We look for the share of Te replaced by Se that brings the mean nearest-neighbour distance of BiSb3Te6 (single layer) to 2.85 Å, allowing a deviation of 0.01 Å. Each run uses PET-OMAD-S in UPET. Runs are possible at 0, 16.7, 66.7, 83.3 and 100 % and at no other setting.

A first run is made at 100 %, and it gives 2.80 Å. Next comes 83.3 %, which gives 2.82 Å. It is chosen because the first run, made at the extreme setting, gave a value that was too low, so only settings on the opposite side are left to try. The linear estimate from the last two runs is about 58 %. The closest setting we can use is 66.7 %, and there the result is 2.85 Å. This meets the target of 2.85 Å within the tolerance, and the search ends.